# Screening crystals that contain vanadium by electronic permittivity

Which of 9 crystals that contain vanadium comes to an electronic permittivity of 6.3, give or take 0.1? To find out, PBEsol calculations in VASP are run for one candidate at a time. Earlier calculations give the band gap of each candidate, as listed in the table below.

```
candidate  structure  band gap (eV)
V2Zn2O7         C2/m          1.892
Na3VO4         I-42m          3.877
MgTaVO6         Amm2          1.790
V2InTlO6          R3          2.002
Ba2VGaO6       Fm-3m          1.490
Sr2VGaO6       Fm-3m          1.427
Lu2VPO8        I-4m2          3.060
LuYV2O8        I-4m2          2.879
Sr2VAlO6       Fm-3m          1.236
```

Earlier results for crystals that contain vanadium point to a tendency for the electronic permittivity to be lower when the band gap is larger, and the search makes use of this. The crystal LuYV2O8 comes first, and its electronic permittivity turns out to be 4.4. To bring the result up, a crystal with a smaller band gap is needed, and MgTaVO6, with a band gap of 1.790 eV, gives 3.3. For MgTaVO6 the result departed from the target against expectation, showing that the band gap is only part of the picture. The search carries on from here. As the result is too low, the search moves to a smaller band gap and takes Sr2VGaO6 (1.427 eV), which comes out at 6.3. With this the result falls inside the tolerance, which identifies the crystal that was looked for.